For TiRh (P4/mmm), we look for the biaxial strain in the (001) plane that brings the Fermi velocity to 3.658 ×10⁵ m/s, within 0.005 ×10⁵ m/s. Each run uses rSCAN in Quantum ESPRESSO 7.5. We don't relax the structures in these runs. That step uses r2SCAN, a different method, and happens first. Here the calculations cover 0, +1.2, +2.4 and +3.6 % and no other settings.

We start at 0 % and get 3.765 ×10⁵ m/s.

Starting at an end of the range, we get a value that is too high. That leaves one direction to search in. +1.2 % comes next and gives 3.685 ×10⁵ m/s.

The last step helps but doesn't reach the target, so we continue to +2.4 %. That gives 3.657 ×10⁵ m/s.

This one lands close enough to 3.658 ×10⁵ m/s, inside the tolerance, and the search ends.

Interpolating between our runs, exactly 3.658 ×10⁵ m/s lies at about +2.36 %.

Below, the runs appear in the order we made them, each one as described above.

```
strain (%)  mean Fermi velocity (×10⁵ m/s)
0                                    3.765
1.2                                  3.685
2.4                                  3.657
```